**Which pressure gives HfVSi4 (Amm2) the lattice parameter a we want?**

I want the lattice parameter a of HfVSi4 (Amm2) to come to 3.6472 Å, within 0.0040 Å, and I search for the pressure that achieves this with SevenNet-0 calculations in SevenNet. Keep in mind that the calculations cover just 0, 5, 10 and 20 GPa. Values in between were not computed.

Starting at 0 GPa, I obtain 3.6679 Å.

The value so far is too high. Since pressure usually shortens the lattice parameters, I know which side to search on, and I try 10 GPa next. It gives 3.6451 Å.

With 3.6451 Å at 10 GPa, I have reached 3.6472 Å within the tolerance, after two runs.